Calculations with HSE06@PBE in GPAW are used to find the biaxial strain in its plane at which the ionisation energy of Sb2TeSe2 (single layer) comes to 5.815 eV, to within 0.020 eV. All calculations used structures that had previously been relaxed with r2SCAN. Calculations are available only at -3, -1.5, 0, +1.5 and +3 %.

At +3 %, the starting point, the calculation gives 5.913 eV. A value that is too high at the very edge of the range leaves only one direction open. Accordingly, +1.5 % is tried next, with a result of 5.820 eV. The target of 5.815 eV is thus reached at +1.5 %, where the calculation gives 5.820 eV.